The question for Si7Sn9 (P3m1) is this: at which pressure does its lattice parameter c come to 27.921 Å, within 0.030 Å? Calculations with r2SCAN in VASP will tell us. Here the choice is limited: a run can be performed at 0, 2, 4 and 6 GPa, and at no other setting.

The first run, at 0 GPa, gives 28.389 Å. So far the result is too high. Physics tells us that pressure usually shortens the lattice parameters, and following that hint we move to 2 GPa, where the value comes out at 28.124 Å. Fitting a straight line to the last two points, we expect the target at about 3.5 GPa, so the next run is at 4 GPa, the nearest available setting. It yields 27.900 Å. The result therefore lies close enough to the target of 27.921 Å, and we stop after three runs.